**Share of Al replaced by In as a control on the density of AlSiCN (P3m1)**

The task was to find the share of Al replaced by In that brought the density of AlSiCN (P3m1) to 3.25 g/cm³, within 0.10 g/cm³. Calculations were done with PBEsol in Quantum ESPRESSO. The search was limited to the settings for which runs were possible, namely 0, 33.3, 66.7 and 100 %.

Starting at 100 %, we obtained 5.61 g/cm³. With the first run at one end of the range and its value too high, the remaining settings all lay on one side. We ran 33.3 % next and obtained 4.14 g/cm³. The previous step fell short, so 0 %, further along, came next. It gave 3.23 g/cm³. That result lay close enough to the target of 3.25 g/cm³, so no further runs were made.